This section follows a search for the biaxial strain in the (001) plane at which the mean nearest-neighbour distance of Hf3Ti5N8 (P2/m) equals 2.149 Å within 0.001 Å, using PBEsol in VASP 6.6.1. Runs exist for 0, +1, +2 and +3 % and for no other settings, so the question has to be answered on this grid.

We start at 0 % and obtain 2.133 Å.

Our current result is too low. We know from physics that stretching a crystal usually moves its atoms apart. This points to +1 % as the next setting, and the calculation gives 2.141 Å.

The linear estimate from the last two runs is about +2.0 %. The nearest available setting is +2 %, and there the value is 2.149 Å.

This agrees with the target within the tolerance, which concludes the search.

For reference, the runs described in this section are gathered below, listed in the order in which they were performed.

| strain (%) | mean nearest-neighbour distance (Å) |
|---|---|
| 0 | 2.133 |
| 1 | 2.141 |
| 2 | 2.149 |